Target: a density of 5.001 g/cm³ (within 0.010 g/cm³) for ScGaO3 (P6_3/mmc). The biaxial strain in the (11-20) plane is varied and each setting is calculated with LDA in CP2K 2026.2. The answer is limited to the computed settings, which are -2.4, -1.2, 0, +1.2 and +2.4 %.

Starting at +1.2 %, the run gives 4.972 g/cm³. The last result is too low. As stretching a crystal usually lowers its density, the next candidate is -1.2 %, whose run gives 5.094 g/cm³. The target lies between the results at -1.2 % and +1.2 %, so 0 % is next. It gives 5.034 g/cm³. The target of 5.001 g/cm³ lies between the results for 0 % and +1.2 %, which are neighbouring settings, but neither result is within the tolerance. The closest is +1.2 %, with 4.972 g/cm³. A straight line between the two results reaches the target at about +0.6 %.